# Locating a wanted Young's modulus among crystals of space group R3 that contain oxygen

One candidate at a time, calculations with PET-OMAD-S in UPET 0.3.1 determine the Young's modulus until one of 13 crystals of space group R3 that contain oxygen gives 254.40 GPa within 5.00 GPa.

Earlier calculations provide the mean nearest-neighbour distance of every candidate. The table shows these values.

| candidate | mean nearest-neighbour distance (Å) |
|---|---|
| Na2HfMoO6 | 2.02 |
| Al3Ga3WO12 | 1.89 |
| Li2HfMoO6 | 1.94 |
| Li2MoSnO6 | 1.93 |
| MgZnSn2O6 | 2.04 |
| MgZnGe2O6 | 1.90 |
| MgCdGe2O6 | 1.93 |
| Li7BiO6 | 1.93 |
| Mg2SiGeO6 | 1.85 |
| MgZnSi2O6 | 1.82 |
| Li2ZrMoO6 | 1.93 |
| Li7NbO6 | 1.92 |
| Na2TiWO6 | 1.96 |

Earlier results for crystals of space group R3 that contain oxygen show that those with a larger mean nearest-neighbour distance mostly have a lower Young's modulus. This guides the choice of candidates. A calculation for MgCdGe2O6, the first candidate, gives a Young's modulus of 190.70 GPa. That is too low, so the next candidate has a smaller mean nearest-neighbour distance: Mg2SiGeO6, with a mean nearest-neighbour distance of 1.85 Å. It gives 270.06 GPa. A straight line through the last two results puts the target at a mean nearest-neighbour distance of about 1.87 Å. Among the remaining candidates, Al3Ga3WO12 comes nearest (1.89 Å) and gives 255.64 GPa. The crystal therefore fits the target, which ends the search.